**Si3Ge (P3m1): biaxial strain in the (10-10) plane required for a given maximum zone-centre phonon frequency without LO shift**

We seek the biaxial strain in the (10-10) plane that brings the maximum zone-centre phonon frequency without LO shift of Si3Ge (P3m1) to 485.1 cm⁻¹, within 2.0 cm⁻¹, using LDA calculations in GPAW. Given: calculations can be carried out at -2, -1, 0, +1 and +2 % and at no intermediate or further setting.

The first run is at 0 % and gives 495.2 cm⁻¹. The result exceeds the target. To find the direction, a second run is made at −1 %, giving 503.6 cm⁻¹.

The last two runs, joined by a straight line, put the target near +1.2 %. Run at +1 %, the closest available: 489.3 cm⁻¹. By a straight line through the last two points, the target lies at about +1.6 %. Next run at +2 %, the nearest possible setting, gives 480.6 cm⁻¹. No setting meets the target. The neighbouring settings +1 % and +2 % give results on either side of 485.1 cm⁻¹, but neither lies within the tolerance. The closer is +1 %, with 489.3 cm⁻¹. Linear interpolation between the two results reaches the target at about +1.5 %.